The question is at which share of Si replaced by In the lattice parameter b of LaSi (Pnma) reaches 3.975 Å, within 0.007 Å. I answered it with LDA calculations in VASP. We can only run the calculations at 0, 6.25, 12.5 and 25 %.

Run one, at 0 %: 3.933 Å. With the first run at the limit of the range giving a value that was too low, every remaining setting lies on one side of it. Next in line was 6.25 %, which gave 3.970 Å. That is close enough to 3.975 Å, so no further runs are needed.